### Target maximum gap near the Fermi level among cadmium-doped crystals that contain nitrogen

The aim is to find a crystal among 13 cadmium-doped crystals that contain nitrogen whose maximum gap near the Fermi level is 0.52 eV, accurate to 0.10 eV. Candidates are run one at a time with PBEsol in the unnamed plane-wave code. The table below lists the change in volume per atom for each candidate, taken from earlier calculations.

| candidate | crystal structure | defect | change in volume (%) |
|---|---|---|---|
| Sc2GaInN4 | P2_1/m | Cd-doped, cell of 32 atoms | 2.0 |
| ZnCN2 | I-42d | Cd-doped, cell of 48 atoms | 2.0 |
| YSc2Ga2N5 | R-3m | Cd-doped, cell of 30 atoms | 2.2 |
| Sc5GaN6 | C2/m | Cd-doped, cell of 24 atoms | 1.4 |
| YScN2 | C2/m | Cd-doped, cell of 32 atoms | −0.5 |
| Y2ScGaN4 | R3m | Cd-doped, cell of 32 atoms | 1.9 |
| GaN | zinc blende | Cd-doped, cell of 32 atoms | 2.1 |
| Sc2GaN3 | Cmc2_1 | Cd-doped, cell of 36 atoms | 1.0 |
| ScAl2GaN4 | Pm | Cd-doped, cell of 32 atoms | 2.2 |
| Si2N2O | Cmc2_1 | Cd-doped, cell of 40 atoms | 2.6 |
| ZnH4SeN2 | P2_1 | Cd-doped, cell of 32 atoms | 3.5 |
| Al2GaB2N5 | R3m | Cd-doped, cell of 40 atoms | 1.7 |
| Sc2InN3 | P-3m1 | Cd-doped, cell of 48 atoms | 0.2 |

Previous results for cadmium-doped crystals that contain nitrogen point to a trend: a larger change in volume per atom mostly comes with a larger maximum gap near the Fermi level. The search follows this trend.

The first candidate is Cd-doped ZnH4SeN2, and its maximum gap near the Fermi level comes out as 2.22 eV.

This is above the target, so we move to a crystal with a smaller change in volume per atom, namely Cd-doped Y2ScGaN4 (1.9 %), which gives 0.64 eV.

The last two results, taken on a straight line, reach the target at a change in volume per atom of approximately 1.8 %. The candidate closest to this value is Cd-doped Al2GaB2N5 (1.7 %), for which the result is 2.06 eV.

Contrary to the rule of thumb, Cd-doped Al2GaB2N5 takes us further from the target. The change in volume per atom evidently does not decide everything, and we carry on. Since the value is too high, a crystal with a smaller change in volume per atom comes next. That is Cd-doped Sc2GaN3, at 1.0 %, and it yields 1.37 eV.

From a straight line through the last two results, the change in volume per atom we want is about 0.1 %. The nearest remaining candidate is Cd-doped Sc2InN3 (0.2 %), giving 0.81 eV.

The linear estimate from the last two results is a change in volume per atom of about −0.2 %. The closest remaining candidate is Cd-doped YScN2, at −0.5 %, which gives 0.50 eV.

This is the crystal we were looking for, so the search ends here.